Our aim is a crystal with a surface energy of 0.632 J/m², within 0.080 J/m², among 12 films with (100) faces. We calculate candidates one after the other with r2SCAN in VASP.

Earlier calculations give the mean nearest-neighbour distance for each candidate, as the table lists.

| candidate | crystal structure | film | mean nearest-neighbour distance (Å) |
|---|---|---|---|
| Pb5SeS4(100) | C2/m | 6.2 Å | 2.727 |
| KMgBi(100) | P4/nmm | 4.9 Å | 3.052 |
| Ti2PdPtSi2(100) | Pmn2_1 | 7.6 Å | 2.453 |
| Cd5Te4Se(100) | I-4m2 | 9.1 Å | 2.742 |
| LaPd2Sb2(100) | P4/nmm | 4.6 Å | 2.737 |
| TiGeO4(100) | P-42_1m | 9.1 Å | 1.850 |
| Al2InP3(100) | Imm2 | 4.0 Å | 2.321 |
| Sr2TiSnO6(100) | P4/mbm | 8.5 Å | 2.039 |
| AlGa2Sb3(100) | I-4m2 | 8.8 Å | 2.650 |
| RhW(100) | Pmma | 11.0 Å | 2.650 |
| ZrSiS(100) | P4/nmm | 5.3 Å | 2.560 |
| In3As2N(100) | I-4m2 | 4.1 Å | 2.344 |

The choice follows a trend from earlier results for films with (100) faces: where the mean nearest-neighbour distance is larger, the surface energy is mostly lower.

Our first calculation, for RhW(100), yields a surface energy of 2.639 J/m².

The result is too high, so we move to a crystal with a larger mean nearest-neighbour distance: KMgBi(100), with 3.052 Å. It gives 0.388 J/m².

The last value lies below the target, so the next candidate needs a smaller mean nearest-neighbour distance. We choose LaPd2Sb2(100) (2.737 Å), which gives 0.697 J/m².

With this result the crystal matches 0.632 J/m², and the search stops after three runs.